The volume per atom of WMo7N8 (P2/m) is to be brought to 9.98 Å³, within 0.01 Å³, by adjusting the strain along [100] under uniaxial stress. All runs use MACE-MPA-0 in MACE 0.3.16. The runs were restricted to 0, +1, +2 and +3 %, and no other settings can be evaluated.

The search begins at 0 %, which gives 9.93 Å³. At this stage the result is too low. It is known that stretching a crystal usually gives it more volume. The search therefore moves to +2 %, where the value is 10.02 Å³. A linear estimate from the last two results places the target near +1.1 %. At +1 %, the closest setting available, the value is 9.98 Å³. This meets the target within the tolerance. The search concludes after three runs.

The table below lists all runs described above, in the order in which they were carried out.

| strain (%) | volume per atom (Å³) |
|---|---|
| 0 | 9.93 |
| 2 | 10.02 |
| 1 | 9.98 |